PBEsol calculations in GPAW are run on 11 crystals of space group P4/mmm, one at a time, until one shows a Fermi velocity of 5.6 ×10⁵ m/s within 0.2 ×10⁵ m/s. The table lists the mean nearest-neighbour distance of each candidate, taken from earlier calculations.

| candidate | mean nearest-neighbour distance (Å) |
|---|---|
| Nb2PtRu | 2.751 |
| GaInAs2 | 2.783 |
| NbTeF2 | 2.184 |
| TaCuIr2 | 2.682 |
| NbMoN2 | 2.158 |
| Ga2PdPt | 2.664 |
| PtWMo2 | 2.767 |
| NiRuGe2 | 2.551 |
| TiAlRh2 | 2.629 |
| InCu2Sn | 2.839 |
| ZrHfSiGe | 2.679 |

In earlier results on crystals of space group P4/mmm, the Fermi velocity was mostly higher for those with a larger mean nearest-neighbour distance. This trend guides the choice.

The first calculation, for InCu2Sn, gives a Fermi velocity of 10.3 ×10⁵ m/s. The last result is above the target, so NiRuGe2 follows, whose mean nearest-neighbour distance of 2.551 Å is smaller. It yields 4.3 ×10⁵ m/s. A linear estimate from the last two results places the target near a mean nearest-neighbour distance of 2.613 Å. The closest candidate left is TiAlRh2, at 2.629 Å, which yields 3.1 ×10⁵ m/s. The result for TiAlRh2 moved away from the target, against the rule of thumb, so the mean nearest-neighbour distance is not all that counts. The search continues. To raise the value, the next choice has a larger mean nearest-neighbour distance: GaInAs2, with 2.783 Å, giving 9.2 ×10⁵ m/s. A straight line through the last two results puts the target at a mean nearest-neighbour distance of about 2.692 Å. Of the remaining candidates, TaCuIr2 comes nearest (2.682 Å) and gives 5.5 ×10⁵ m/s. The result meets the target, so this crystal ends the search.